I wanted to find the pressure at which the volume per atom of ScPbPBr2 (P-6m2) reaches 31.16 Å³, within 0.20 Å³, using r2SCAN+rVV10 calculations in the unnamed code. I can only run calculations at the following settings: 0, 1.5, 3 and 4.5 GPa.

Starting point: 0 GPa, result 36.45 Å³. At this point the result is too high. I know that pressure lowers the volume per atom, so the next setting to try is 1.5 GPa. It gave 33.59 Å³. The linear estimate from the two latest runs is 2.8 GPa. Taking the nearest setting, 3 GPa, I obtained 31.94 Å³. That moved toward the target but fell short. Going further, to 4.5 GPa, gave 30.72 Å³. I found no setting that gives 31.16 Å³ within the tolerance. The settings 3 GPa and 4.5 GPa are adjacent, and their results lie on either side of the target without reaching it. Of the two, 4.5 GPa comes closest with 30.72 Å³. Interpolating linearly, the target would be reached at about 4.0 GPa.